## Screening crystals that contain zirconium by their Fermi velocity

Which of these 11 crystals that contain zirconium has a Fermi velocity of 5.6 ×10⁵ m/s, within 0.3 ×10⁵ m/s? The Fermi velocity is calculated for one candidate at a time with WC in GPAW. For reference, the table below gives the mean nearest-neighbour distance of the candidates, taken from earlier calculations.

| candidate | structure | mean nearest-neighbour distance (Å) |
|---|---|---|
| Zr2NiAg | P4/mmm | 2.7965 |
| ZrAlCu2 | Heusler | 2.6762 |
| Zr2NiPd | P4/mmm | 2.7830 |
| ZrN | rock salt | 2.2743 |
| ZrCu2Hg | Heusler | 2.7372 |
| ZrMoC2 | P4/mmm | 2.2302 |
| ZrCdCu2 | Heusler | 2.7323 |
| ZrHfN2 | P4/mmm | 2.2640 |
| Zr2TiZn | P4/mmm | 2.9326 |
| ZrHg3 | Cu3Au type | 3.0974 |
| Zr2NiPt | P4/mmm | 2.7934 |

Among crystals that contain zirconium, a larger mean nearest-neighbour distance has mostly gone with a lower Fermi velocity in earlier results. That guides the choice here. Candidate one is ZrN, which gives 10.4 ×10⁵ m/s. That is too high, so next is a crystal with a larger mean nearest-neighbour distance. This is Zr2NiPt, at 2.7934 Å, and it gives 4.0 ×10⁵ m/s. The linear estimate is a mean nearest-neighbour distance of about 2.6636 Å. ZrAlCu2, whose mean nearest-neighbour distance is 2.6762 Å, comes nearest and gives 7.1 ×10⁵ m/s. Drawing a straight line through the last two results, the target should lie near a mean nearest-neighbour distance of 2.7329 Å. The closest remaining candidate is ZrCdCu2 (2.7323 Å), which gave 5.6 ×10⁵ m/s. This crystal meets the target, and we stop.